**Looking among sheets that contain hafnium for a given minimum direct gap**

We want to find, among 10 sheets that contain hafnium, a crystal whose minimum direct gap is 5.636 eV, allowing 0.060 eV. The minimum direct gap is calculated for one candidate after another with r2SCAN in GPAW 26.7.0.

From earlier calculations we already know the mean nearest-neighbour distance of every candidate. They are collected here.

| candidate | mean nearest-neighbour distance (Å) |
|---|---|
| HfSn2Se3S3 | 2.589 |
| Hf2SeS3 | 2.566 |
| ZrHfSn2S8 | 2.542 |
| HfS2 | 2.548 |
| Hf3SeS5 | 2.560 |
| HfSn3S8 | 2.561 |
| HfPtTe2Se2 | 2.608 |
| HfO2 | 2.100 |
| HfBr2 | 2.759 |
| ZrHfSe4 | 2.678 |

In earlier results for sheets that contain hafnium, the mean nearest-neighbour distance and the minimum direct gap mostly move in opposite directions: a larger mean nearest-neighbour distance tends to come with a smaller minimum direct gap. This informs which candidate we take. First we calculate HfS2 and obtain 2.419 eV. The result falls short of the target. Next comes HfO2, with a smaller mean nearest-neighbour distance of 2.100 Å, and it gives 5.674 eV. This crystal satisfies the requirement, and we can stop after two runs.